Goal of this workflow: a minimum direct gap of 0.522 eV (within 0.006 eV) for ZrSeS (C2/m), reached by adjusting the strain along [010] under uniaxial stress. Each run is a PBE+D3(BJ) calculation in the unnamed code. Calculations are possible at -0.75, 0, +0.75 and +1.5 %, and at no other settings.

At +0.75 %, the first calculation comes out at 0.538 eV. Too high so far. A second run at 0 % will show which direction to take, and it gives 0.507 eV. The search ends without a match. The target 0.522 eV lies between the results for 0 % and +0.75 %, which are neighbouring settings, but neither result is within the tolerance. The closest is 0 %, with 0.507 eV. A straight line between the two results reaches the target at about +0.36 %.